We searched 12 crystals that contain gallium for one with a band gap of 1.134 eV, to within 0.200 eV. Candidates were calculated one after the other with revPBE in GPAW 26.7.0. All structures were taken from an earlier relaxation with PBEsol. Before the search, the mean atomic mass of each candidate was already available. It is listed below.

```
candidate           mean atomic mass (u)
ScAl6GaN8 (F-43m)                     24
GaSb (zinc blende)                    96
Li3Al2GaO6 (C2/m)                     20
Ga3InAsP3 (Cm)                        61
GaFeP2O6 (R3m)                        28
V3Ga2N (P4_132)                       51
AlGa2AsN2 (P3m1)                      45
GaFeSb2O6 (R3)                        47
ScGaN2O8 (P-4)                        23
GaInAs2 (P3m1)                        84
Sc3GaIn2N6 (P3m1)                     43
AlGaInP3 (P3m1)                       51
```

Among crystals that contain gallium, a higher mean atomic mass mostly goes with a smaller band gap, according to earlier results. This guides which candidate to try next.

The first candidate is ScGaN2O8, whose band gap comes out as 3.801 eV. Too high a value calls for a higher mean atomic mass. The next candidate is Ga3InAsP3, at 61 u, and it gives 1.119 eV. With this result, the crystal is identified after two runs.